# Selection of a crystal by elastic constant C44 from crystals of space group P-4m2 that contain carbon

The target was an elastic constant C44 of 75.0 GPa, within 2.0 GPa, among 9 crystals of space group P-4m2 that contain carbon. Calculations used MACE-MPA-0 in MACE 0.3.16, one candidate at a time. Values of formation energy for all candidates were available from earlier calculations and are tabulated below.

```
candidate,formation energy (eV/atom)
Mg2Co3Ni3C2,-0.102
GePb2C,0.888
NbSnC2,0.475
Nb3Ga2Fe3C2,-0.138
NbSi3C4,-0.074
TaSiC2,0.102
ZrSnC2,0.426
Mg2Co3Pd3C2,-0.059
Ga2Fe3Mo3C2,0.024
```

The choice of candidates followed a trend seen in earlier results for crystals of space group P-4m2 that contain carbon: where the formation energy was higher, the elastic constant C44 was mostly lower.

1. The first candidate was GePb2C, with a calculated elastic constant C44 of 23.2 GPa.
2. The result lay below the target. The next candidate, Ga2Fe3Mo3C2, had a lower formation energy (0.024 eV/atom) and gave 77.8 GPa.
3. A linear estimate from the last two results placed the target near a formation energy of 0.068 eV/atom. The closest candidate left was TaSiC2, at 0.102 eV/atom, which gave 23.4 GPa.

Across three runs, the closest result was 77.8 GPa, obtained for Ga2Fe3Mo3C2. The search rule and these results indicated that the wanted crystal should have a formation energy between 0.024 eV/atom and 0.102 eV/atom. None of the untried candidates fell between these values, so the search ended without a match.